## Selecting among crystals of space group C2 that contain selenium by minimum direct gap

Which of 10 crystals of space group C2 that contain selenium has a minimum direct gap of 0.357 eV, within 0.040 eV? The minimum direct gap is calculated with PBEsol in GPAW 26.7.0, one candidate at a time. The mean atomic mass of each candidate is already known and is listed below.

| candidate | mean atomic mass (u) |
|---|---|
| CdAg2SiSe2S2 | 72 |
| Al3InCd2Se8 | 75 |
| CaMgZn2Sn2Se8 | 76 |
| SiSnSe2S2 | 61 |
| Sn2Se3S | 84 |
| Al2Ag2SeS3 | 56 |
| ZnCdBi4Se8 | 118 |
| Li2Ga2TeSe3 | 65 |
| SiSnSe4 | 77 |
| LiAgP2Se6 | 65 |

Earlier results hold a useful trend for crystals of space group C2 that contain selenium. Their minimum direct gaps mostly fall as their mean atomic masses rise, so a higher mean atomic mass points to a smaller minimum direct gap, and this guides the choice. For the first candidate, Sn2Se3S, the result is 1.142 eV. Above the target: the next choice is ZnCdBi4Se8, with a higher mean atomic mass of 118 u, giving 0.363 eV. This crystal is the one sought, and the search ends.